### Finding the right thickness of a film with (11-20) faces for the electron affinity of LiGaSe2 (R3m)

The goal is to find the thickness of a film with (11-20) faces at which the electron affinity of LiGaSe2 (R3m) comes to 4.37 eV, give or take 0.01 eV. The tool for this is PBE, run in GPAW 26.7.0. The calculations could be run only at 4.1, 6.1, 8.1 and 10.1 Å.

The search begins at 8.1 Å, which gives 4.40 eV.

The result lies above the target. A second run, at 10.1 Å, is needed to find the direction. It yields 4.58 eV.

That step moved away from the target. The next run goes to the other side, at 4.1 Å. The result is 3.68 eV.

The target lies between the results at 4.1 Å and 8.1 Å. So the next run is at 6.1 Å, between the two. It gives 4.37 eV.

The value falls within the tolerance. With four runs, the search is complete.

All of the calculations described so far appear below. They are listed in the order they were run.

| thickness (Å) | electron affinity (eV) |
|---|---|
| 8.1 | 4.40 |
| 10.1 | 4.58 |
| 4.1 | 3.68 |
| 6.1 | 4.37 |